At which strain along [110] under uniaxial stress does ZrPtGe (half-Heusler) have a mean nearest-neighbour distance of 2.6703 Å, within 0.0009 Å? To find out, we run SevenNet-l3i5 calculations in SevenNet at several settings. Here the available settings are -3, -2, -1 and 0 %, and results exist for no others.

Starting at 0 %, the result is 2.6892 Å.

As the value we have is too high, we use the fact that stretching a crystal usually moves its atoms apart to decide where to go next. This points to -1 %, for which the calculation gives 2.6823 Å.

Drawing a straight line through the last two results, we expect the target near -2.7 %. We therefore run at -3 %, the closest available setting, and obtain 2.6708 Å.

This is within the tolerance, so the search ends here after three runs.